**Controlling the volume per atom of NbSi5Ge3C3 (P3m1) with the biaxial strain in the (0001) plane**

For NbSi5Ge3C3 (P3m1), we look for the biaxial strain in the (0001) plane that brings the volume per atom to 16.78 Å³, allowing a tolerance of 0.04 Å³. Each run is a PBE calculation in GPAW 26.7.0. The settings open to us are limited to 0, +1.2, +2.4 and +3.6 %, so only these can be considered.

We begin at 0 %, which gives 16.05 Å³. The result is too low. Physics helps with the next choice here: stretching a crystal usually gives it more volume. Following this, we move to +1.2 %, which gives 16.29 Å³. A straight line through the last two runs reaches the target at about +3.7 %. The nearest setting available is +3.6 %, which gives 16.81 Å³. This is within the tolerance, so the search ends here.